To find the strain along [100] under uniaxial stress at which SiGe (Cm) has a volume per atom of 23.456 Å³ (within 0.040 Å³), I ran a series of PET-OMat-S calculations in UPET. Please keep in mind that only -3, -1.5, 0, +1.5 and +3 % can be computed. Intermediate settings are not accessible.

At 0 %, the calculation gives 23.672 Å³. At this point the result is too high. It is known that stretching a crystal usually gives it more volume, so the search moves to −3 %. This gives 23.255 Å³. A straight line through the last two runs reaches the target at about −1.6 %. The nearest available setting is −1.5 %, which gave 23.457 Å³. This agrees with 23.456 Å³ within the tolerance, so no further runs are needed.